**Adjustment of biaxial strain in the (0001) plane to obtain a given volume per atom in Pt3Te4 (R-3m)**

The aim is to find the biaxial strain in the (0001) plane for which Pt3Te4 (R-3m) has a volume per atom of 23.100 Å³, to within 0.030 Å³. Calculations with PBE+D3(BJ), carried out in the unnamed plane-wave code, serve this purpose. Results can be obtained at -0.8, 0, +0.8 and +1.6 %, and at no other settings.

The search begins at 0 %, where the result is 23.043 Å³. The result so far is too low. The relation that stretching a crystal usually gives it more volume determines the side on which the search continues, and the calculation at +1.6 % yields 23.351 Å³. Since the runs at 0 % and +1.6 % enclose the target, a setting between them, +0.8 %, is chosen next. It yields 23.195 Å³. The settings 0 % and +0.8 % are adjacent among those available, and the target of 23.100 Å³ lies between their results, yet neither result falls within the tolerance. The closer of the two is 0 %, with 23.043 Å³. Linear interpolation between the two results places the target at about +0.30 %.

For reference, the runs are tabulated below in the order of their execution.

| strain (%) | volume per atom (Å³) |
|---|---|
| 0 | 23.043 |
| 1.6 | 23.351 |
| 0.8 | 23.195 |